Calculations with PBE in CP2K 2026.2 were run to find the pressure that brought the change in volume per atom of SnPbBiP (R3m) to −10.51 % within 0.40 %. The calculations could be set up at 1, 2, 3 and 4 GPa and at no other settings.

Run one was done at 4 GPa and gave −12.97 %. The search started from an end setting, where the value was found to be too low. This left settings on one side only. 2 GPa followed and yielded −7.64 %. A linear estimate from the last two results put the target at about 3.1 GPa. The run was made at 3 GPa, the closest setting, and gave −10.51 %. This was within the tolerance, and the search ended after three runs.